The goal is a mean nearest-neighbour distance of 2.337 Å, within 0.001 Å, for Si (diamond), and the setting we vary is the biaxial strain in the (110) plane. All runs use spline MEAM in LAMMPS 22 Jul 2025. Runs are only possible at the following settings: -1, 0, +1 and +2 %.

The first run, at 0 %, gives 2.352 Å.
Our current value is too high. Physics points the way here: stretching a crystal usually moves its atoms apart. Following that, we moved to -1 % and obtained 2.337 Å.
The result is within the tolerance, which completes the search after two runs.